# Setting the pressure to obtain a given volume per atom for Sr2ZrTiO6 (P4mm)

Using PET-MAD-S 1.6 in UPET, we determine the pressure at which Sr2ZrTiO6 (P4mm) attains a volume per atom of 13.047 Å³, to within 0.030 Å³. We compute this quantity only at 0, 2, 4 and 6 GPa.

We start at 6 GPa and obtain 12.710 Å³.

With the current value too low, we turn to 4 GPa, because pressure lowers the volume per atom. This run yields 12.862 Å³.

From a linear estimate, the target lies at about 1.6 GPa. The nearest setting we can use is 2 GPa, and it yields 13.030 Å³.

With this value inside the tolerance around the target of 13.047 Å³, the search concludes.